Calculations with PBE in CP2K were used to determine the biaxial strain in the (001) plane at which the density of Si2P2O (Cmc2_1) reaches 2.35 g/cm³, within 0.01 g/cm³. No settings other than -2, -1, 0, +1 and +2 % were considered in the calculations.

The search is started at -2 %, where 2.45 g/cm³ is obtained. The next run used 0 %, which gave 2.35 g/cm³. This setting was chosen on the side indicated by physics, since stretching a crystal usually lowers its density and the preceding value was too high. The deviation from the target is within the tolerance. The search was therefore closed.